Question: at which strain along [11-20] under uniaxial stress does the density of SiC (P6_3mc) reach 3.344 g/cm³, within 0.003 g/cm³? Calculations with Tersoff in LAMMPS 22 Jul 2025 answer it. The calculations can be done at -3, -1.5, 0, +1.5 and +3 % and at no other setting.

The first run is at 0 %. It gives 3.301 g/cm³. Because stretching a crystal usually lowers its density and the current value is too low, the next setting to try is -1.5 %. This yields 3.338 g/cm³. The step was in the right direction. It was too small. At -3 % the value is 3.354 g/cm³. Neighbouring settings -3 % and -1.5 % bracket the target 3.344 g/cm³. Both results miss the tolerance. So no available setting works. The nearest result belongs to -1.5 %: 3.338 g/cm³. Interpolating linearly gives about -2.1 %.